Which of 10 crystals of space group Pmm2 has a Debye temperature of 334.59 K, within 7.00 K? To answer this, the Debye temperature was calculated for one candidate at a time with PET-OMat-S+D3(BJ) in UPET 0.3.1. Each candidate's mean atomic mass, known before the search, is shown below.

```
candidate	mean atomic mass (u)
Zn3CdO4	46.6
Cd8Te7Se	117.0
Cd4Te3S	108.1
Zn8Te7Se	93.5
YSc2InN4	43.7
Cd4Te2SeS	102.0
In3AsP2	80.2
AlGaSbP	62.4
YAgTeS	89.1
Al5Sb3Te3	80.3
```

For crystals of space group Pmm2, earlier results indicate that the Debye temperature is mostly lower where the mean atomic mass is higher. This relation was used to choose candidates.

For Al5Sb3Te3, the first candidate, the result is 236.18 K. Since the value falls short, a candidate with a lower mean atomic mass comes next. That is AlGaSbP (62.4 u), which gives 333.35 K. This matches 334.59 K within the tolerance, and the search ends with this crystal.